# Finding the biaxial strain in the (10-10) plane at which GaN (wurtzite) reaches a set in-plane stress

Problem: at which biaxial strain in the (10-10) plane does the in-plane stress of GaN (wurtzite) reach 3.6 GPa, within 0.8 GPa? Calculations with PBEsol in VASP answer this. Only the following settings are available: -2, -1, +1 and +2 %.

The first run, at −2 %, gives −8.1 GPa.
The value so far is too low. Since more stretching needs more tensile stress, the next setting is +1 %, which gives 3.8 GPa.
That result is close enough to the target of 3.6 GPa, and the search stops after two runs.